Using Quantum ESPRESSO and PBEsol, a series of runs was performed on GaN (wurtzite) to locate the pressure at which its lattice parameter c equals 5.14 Å within 0.01 Å. Results can be obtained at 0, 3, 6, 9 and 12 GPa, but not at intermediate or further settings.

A first calculation at 0 GPa gives a value of 5.19 Å. So far the value is too high. It is known that pressure usually shortens the lattice parameters. The search therefore continues with 6 GPa, and the result is 5.14 Å. This value meets the target within the tolerance, and the search is therefore complete.